We want a crystal among 10 crystals that contain oxygen whose band gap is 3.6 eV to within 0.1 eV. Each candidate is calculated separately with PW91 in ABINIT. Before these calculations, the structures were relaxed with LDA. The candidates and their known mean atomic masses:

```
candidate   structure  mean atomic mass (u)
Sr2ZrTiO6       Fm-3m                    41
ZrSi2O6          C222                    27
LiNbO3            R3c                    30
Li2TaNbO6          R3                    38
BaSrZrTiO6      F-43m                    46
LiTaO3            R3c                    47
Si2GeO6          C222                    25
VO2            rutile                    28
TiSi2O6          C222                    22
Ba2ZrTiO6       Fm-3m                    51
```

In earlier results on crystals that contain oxygen, the band gap was mostly smaller for those with a higher mean atomic mass. This trend guides the choice. The first candidate is ZrSi2O6, with a band gap of 5.3 eV. Since the value exceeds the target, we pick Li2TaNbO6, with a higher mean atomic mass of 38 u. Its result is 3.6 eV. This is the crystal the search was looking for. It took two runs.